Finding a match for a given defect formation energy in aluminium vacancies in crystals that contain arsenic

There are 10 aluminium vacancies in crystals that contain arsenic. We need one with a defect formation energy of 2.359 eV within 0.060 eV. Each candidate is run separately with PET-OMAD-S in UPET. The table lists the maximum shift of a host atom for each candidate, from earlier calculations.

```
candidate   crystal structure                                                     defect  max. shift of a host atom (Å)
Al4Ga2As5P               P3m1                 Al vacancy (site 4 of 4), cell of 35 atoms                            0.2
Al2GaSb2As               Imm2                               Al vacancy, cell of 29 atoms                            0.4
Al5Sb2As2P                 Cm  Al vacancy (next to 1 As, 1 P and 2 Sb), cell of 29 atoms                            0.5
CaAlAs                   P3m1                               Al vacancy, cell of 26 atoms                            0.7
AlGa2As2P               I-4m2                               Al vacancy, cell of 29 atoms                            0.3
AlIn2As2N                Imm2                               Al vacancy, cell of 29 atoms                            0.7
Al2Ga2AsN3                 Pm                 Al vacancy (3-fold site), cell of 31 atoms                            0.6
GaAl3As4                   Cm                 Al vacancy (site 3 of 3), cell of 31 atoms                            0.3
Al5GaAs6                 Pmm2                 Al vacancy (site 3 of 3), cell of 23 atoms                            0.3
AlInSbAs                 Pmm2                               Al vacancy, cell of 31 atoms                            0.5
```

Earlier results for aluminium vacancies in crystals that contain arsenic show that a larger maximum shift of a host atom mostly goes with a lower defect formation energy. This guides the choice.

Start: the Al vacancy in GaAl3As4, with a defect formation energy of 3.697 eV. Too high. We choose the Al vacancy in AlInSbAs, with a larger maximum shift of a host atom of 0.5 Å. It gives 2.330 eV. This crystal fits the target 2.359 eV. The search ends here, after two runs.